### Searching films with (100) faces for a target minimum direct gap

This entry identifies which of 14 films with (100) faces has a minimum direct gap of 1.3 eV, within 0.1 eV. It calculates the minimum direct gap for one candidate at a time with PBEsol in VASP.

The following table gives the mean nearest-neighbour distance of each candidate from earlier calculations.

| candidate | crystal structure | film | mean nearest-neighbour distance (Å) |
|---|---|---|---|
| Zn5Se4S(100) | I-4m2 | 4.0 Å | 2.33 |
| Ag3PS4(100) | Pmn2_1 | 11.3 Å | 2.20 |
| TiAg4S4(100) | I-42m | 8.8 Å | 2.34 |
| CsAuO(100) | Cmcm | 11.6 Å | 2.30 |
| AlGaO3(100) | C2/m | 11.7 Å | 1.84 |
| Te2Se(100) | C2 | 10.8 Å | 2.65 |
| Al2Ga3Sb4P(100) | Imm2 | 4.2 Å | 2.53 |
| LaCuTeO(100) | P4/nmm | 6.2 Å | 2.40 |
| AlGaInSb3(100) | Imm2 | 8.9 Å | 2.68 |
| Cs5Sr2Sb3(100) | I4/mmm | 11.7 Å | 3.57 |
| Al2Ga3Sb4As(100) | Imm2 | 8.6 Å | 2.59 |
| Al2O3(100) | C2/m | 17.2 Å | 1.79 |
| MgZnO2(100) | Pmmn | 7.5 Å | 2.05 |
| TiGeO4(100) | Pmn2_1 | 7.3 Å | 1.81 |

Earlier results for films with (100) faces show that those with a larger mean nearest-neighbour distance mostly have a smaller minimum direct gap. This guides the choice of candidates.

1. The first candidate is LaCuTeO(100). Its minimum direct gap is 0.8 eV.
2. The value is too low, so Ag3PS4(100), with a smaller mean nearest-neighbour distance of 2.20 Å, comes next and gives 1.8 eV.
3. A straight line through the last two results reaches the target at a mean nearest-neighbour distance near 2.30 Å. Nearest among those left is CsAuO(100) (2.30 Å), with a result of 1.3 eV.

This crystal is the one the search looks for, so the search stops here.